Which of 11 films that contain phosphorus reaches an electron affinity of 2.689 eV, within 0.070 eV? To answer this, the electron affinity is calculated with HSE06@PBE in GPAW, one candidate after another. The calculations start from crystal structures that had already been relaxed with PBEsol. Previous calculations supply the band gap of all candidates considered here, which are listed in the following table.

```
candidate,crystal structure,film,band gap (eV)
Ga2AsP(100),P-4m2,9.8 Å,1.40
Ga5InP6(010),Cm,17.5 Å,1.66
Al2GaIn2P5(010),Cm,6.0 Å,1.25
AlGaIn2P4(010),Cm,10.0 Å,2.08
GaPO4(110),C222_1,9.9 Å,5.81
Na4HgP2(11-20),R-3m,12.4 Å,1.32
GaIn2P3(11-20),P3m1,6.1 Å,1.17
Zn2PI(11-20),P3m1,8.1 Å,2.83
AlGa2P3(100),Imm2,3.9 Å,2.79
ZnP2(001),P4_32_12,18.4 Å,2.13
BiPO4(001),Cmcm,7.2 Å,5.57
```

The choice of candidates is guided by earlier results for films that contain phosphorus, in which the electron affinity is mostly smaller where the band gap is larger.

The search opens with AlGa2P3(100), for which the electron affinity comes to 3.434 eV.

Because the value exceeds the target, BiPO4(001) is tried next, since its band gap of 5.57 eV is larger. It returns 2.725 eV.

This crystal thus meets the target of 2.689 eV, which concludes the search.